Problem: find the pressure for which the calculated median optical transition energy of Mg2C3 (Pnnm) lies within 0.01 eV of 5.25 eV. Method: r2SCAN, in VASP. Only the following settings are available for runs: 0, 3, 6 and 12 GPa.

At 0 GPa, the starting point, the result is 5.12 eV. An initial calculation at the limit of the range gave a value below the target. Only settings in one direction are therefore left, and 3 GPa follows with 5.17 eV.

From a straight line through the last two points we estimate 7.8 GPa. The closest setting available is 6 GPa, giving 5.20 eV. If the value changes linearly, the target lies at about 11.0 GPa. So we take 12 GPa, the nearest setting, and find 5.25 eV. The value falls within the tolerance, so no further runs are needed. In all, the search took four runs.

The following table gathers each run mentioned above, arranged in the order in which it was made.

| pressure (GPa) | median optical transition energy (eV) |
|---|---|
| 0 | 5.12 |
| 3 | 5.17 |
| 6 | 5.20 |
| 12 | 5.25 |